## Searching over thickness of a film with (110) faces for a target density of states near the Fermi level in NaBi (P4/mmm)

Here we search for one setting. What thickness of a film with (110) faces brings the density of states near the Fermi level of NaBi (P4/mmm) to 0.429 states/eV per atom? We accept any result within 0.004 states/eV per atom. The runs use VASP with r2SCAN+D4. The structures used here were not relaxed with the same method. They had been relaxed with r2SCAN first. The available settings are 4.8, 9.6, 14.4 and 19.2 Å. No values in between can be computed here.

We begin with a run at 14.4 Å. It returns 0.421 states/eV per atom. Too low. We need a second point to see which way the value moves. At 9.6 Å it is 0.349 states/eV per atom. Wrong direction. The next run is on the other side, at 19.2 Å. There the value is 0.430 states/eV per atom. The result lies within the tolerance. The search is over after three runs.